**Picking a crystal by its band gap: a look at crystals of space group Pmm2 that contain sulfur**

Which of 8 crystals of space group Pmm2 that contain sulfur has a band gap of 0.77 eV, within 0.03 eV? To find out, we calculate the band gap with PBEsol in GPAW, one candidate at a time. Before these calculations, the structures had been relaxed with r2SCAN. What we already know is the mean atomic mass of each crystal:

| candidate | mean atomic mass (u) |
|---|---|
| Cd4TeSe2S | 95.9 |
| Zn4SeS3 | 54.6 |
| CdHgSeS | 106.0 |
| TlCuSeS | 94.7 |
| Cd2Hg2Te2SeS | 124.0 |
| Cd4SeS3 | 78.1 |
| Hg4SeS3 | 122.2 |
| Zn2Cd2Te2SeS | 90.2 |

Past results for crystals of space group Pmm2 that contain sulfur point the way, since a higher mean atomic mass in these crystals has mostly come with a smaller band gap. We start with CdHgSeS, which comes out at 0.00 eV. The result is below the target, so we turn to a crystal with a lower mean atomic mass, namely Cd4SeS3 (78.1 u), which gives 0.76 eV. With this result, the search is over: this is the crystal we wanted, found after two runs.